# Finding the biaxial strain in the (001) plane that gives ZrSi4GeN8 (I-4) a target in-plane stress

At which biaxial strain in the (001) plane does the in-plane stress of ZrSi4GeN8 (I-4) reach 3.54 GPa, within 0.40 GPa? Calculations with PBE in VASP 6.6.1 answer this. The available settings are -1.6, -0.8, +0.8 and +1.6 %. Runs at other settings are not possible.

Starting at +0.8 %, the result is 1.88 GPa. The value is too low, and more stretching needs more tensile stress. The next setting is therefore +1.6 %, with a result of 3.76 GPa. With this result inside the tolerance, the search for 3.54 GPa is complete.